## How to find the thickness of a film with (010) faces that gives SrTaNO2 (Pmc2_1) a wanted minimum direct gap

Our question is simple to state: what thickness of a film with (010) faces brings the minimum direct gap of SrTaNO2 (Pmc2_1) to 3.5 eV, to within 0.1 eV? Calculations with r2SCAN in the unnamed plane-wave code will tell us. The geometry of each crystal comes from an earlier relaxation with PBEsol, a separate method. Runs are available at 5.7, 11.5, 17.2 and 23 Å and at no other settings.

A first calculation at 17.2 Å yields 2.0 eV.

That is too low. With one run we cannot yet tell which way to go, so we try 11.5 Å next and get 2.3 eV.

The last step went the right way but not far enough, so we go further, to 5.7 Å. This gives 3.5 eV.

This is within the tolerance of the target, so the search ends here after three runs.